Finding the share of Nb replaced by Ta that gives NbSiC2 (P-4m2) the wanted volume per atom

Calculations with UPET at the PET-OMat-S level are employed to determine the share of Nb replaced by Ta at which the volume per atom of NbSiC2 (P-4m2) equals 12.421 Å³ within 0.004 Å³. It should be kept in mind that the available settings are limited to 0, 25, 50, 75 and 100 %.

Starting at 0 %, one obtains 12.490 Å³. A value that is too high at the very end of the range leaves only the settings on one side to be tried, and the search accordingly moved to 50 %, where the result was 12.447 Å³.

The last two results, joined by a straight line, point to a setting of about 80 %. The nearest one, 75 %, gives 12.424 Å³. Since this meets the target of 12.421 Å³ within the tolerance, the search ended here, having required three runs in all.